## Matching a specified minimum direct gap among crystals of space group P3m1 that contain arsenic

Using CP2K and PBE+D3(BJ), the minimum direct gap is calculated for candidates from a set of 11 crystals of space group P3m1 that contain arsenic, one at a time, until a value within 0.05 eV of 0.74 eV is found.

For each candidate, the mean nearest-neighbour distance from earlier calculations is as follows.

| candidate | mean nearest-neighbour distance (Å) |
|---|---|
| AlInAsP | 2.436 |
| Al2InAs3 | 2.485 |
| Ga3As2P | 2.415 |
| AlGa2As3 | 2.462 |
| GaAlAs2 | 2.460 |
| Al3AsP2 | 2.375 |
| GaIn2AsP2 | 2.480 |
| AlIn2As3 | 2.548 |
| Al2SbAs | 2.519 |
| Al2GaAsP2 | 2.378 |
| Al2BAs3 | 2.265 |

The choice is guided by earlier results for crystals of space group P3m1 that contain arsenic: in these, the minimum direct gap is mostly smaller where the mean nearest-neighbour distance is larger. For Al3AsP2, the first crystal calculated, the minimum direct gap comes out as 2.45 eV. Since the value exceeds the target, the search moves to a larger mean nearest-neighbour distance. AlIn2As3, at 2.548 Å, gives 0.15 eV. Linear estimate: target at mean nearest-neighbour distance ≈ 2.504 Å. Nearest remaining candidate: Al2SbAs, mean nearest-neighbour distance 2.519 Å. Result: 0.33 eV. A straight line through the last two results puts the target at a mean nearest-neighbour distance of about 2.453 Å. Of the remaining candidates, GaAlAs2 (2.460 Å) comes nearest. It gives 0.73 eV. GaAlAs2 meets the target with 0.73 eV. The search required four runs.